## Finding a target elastic constant C33 among crystals that contain lithium

Goal: among 12 crystals that contain lithium, one with an elastic constant C33 of 32 GPa, within 6 GPa. I run CHGNet 0.3.0 in the chgnet package on the candidates one after the other.

Listing the volume per atom of each candidate, taken from calculations done before:

| candidate | volume per atom (Å³) |
|---|---|
| LiInTe2 (I-42d) | 33.833 |
| Li2NbBiO6 (R-3) | 11.825 |
| LiNbO3 (R-3) | 11.689 |
| Li2SnO2 (P-3m1) | 11.535 |
| Li2MoSnO6 (R3) | 11.812 |
| Li4Co3RuO8 (R-3m) | 8.613 |
| LiCrS2 (P-3m1) | 16.045 |
| LiTiO2 (P4/mmm) | 8.823 |
| Li2TaSbO6 (R-3) | 10.885 |
| Li2NbVO6 (R3) | 10.460 |
| LiTaO3 (R3c) | 10.937 |
| LiNbO3 (R3c) | 11.164 |

I go by a trend among crystals that contain lithium: a larger volume per atom usually comes with a lower elastic constant C33. Candidate 1 is Li2NbBiO6. Result: 123 GPa. The result is above the target, so I picked LiCrS2, with a larger volume per atom of 16.045 Å³. Result: 87 GPa. Too high. I moved to LiInTe2, whose volume per atom is larger (33.833 Å³), and got 35 GPa. That matches 32 GPa within tolerance, so I have my crystal.